ZrTi2Ta2VC6 (P3m1): biaxial strain in the (0001) plane required for a target density

For ZrTi2Ta2VC6 (P3m1), the biaxial strain in the (0001) plane giving a density of 9.19 g/cm³ within 0.02 g/cm³ is sought by calculation (PBEsol, VASP). Only the following settings are open for runs: -3, -2, -1 and 0 %.

At 0 % the first run gives 8.82 g/cm³. Value too low at this point. Because stretching a crystal usually lowers its density, the correction points toward −1 %. Run at −1 %: 8.94 g/cm³. Straight-line estimate: −3.1 %. Next run at the nearest available setting, −3 %. Result 9.19 g/cm³. That meets the target 9.19 g/cm³ within tolerance. Search stopped after three runs.